**The density of FeCo9 (P-6m2) as a function of pressure**

We searched for the pressure that brought the density of FeCo9 (P-6m2) to 8.94 g/cm³, to within 0.01 g/cm³, using PBE calculations in VASP. Only a fixed set of settings was available for the simulations: 0, 1.5, 3, 4.5 and 6 GPa.

The search began at 6 GPa, which gave 9.19 g/cm³.
With the current value too high, the search drew on a basic fact: pressure raises the density. Following it, the next run was made at 3 GPa and gave 9.07 g/cm³.
According to a linear estimate from the last two points, the target lay at about −0.3 GPa. The run at 0 GPa, the nearest setting, gave 8.94 g/cm³.
This matched 8.94 g/cm³ closely enough, and the search was complete.